### Finding the pressure that gives AlIn5N6 (Cm) its target lattice parameter a

Task for AlIn5N6 (Cm): tune the pressure until the lattice parameter a hits 12.701 Å, within 0.010 Å. All runs use SevenNet-l3i5 in SevenNet. The setup allows runs at 0, 2.5, 5, 7.5 and 10 GPa and at no other settings.

We start at 0 GPa and get 12.913 Å.

So far the value is too high, and pressure usually shortens the lattice parameters. This points to 2.5 GPa as the next setting. It gives 12.838 Å.

The linear estimate from the last two runs points to 7.1 GPa. We run at 7.5 GPa, the closest setting we have, and get 12.702 Å.

That lies close enough to 12.701 Å, and the search ends after three runs.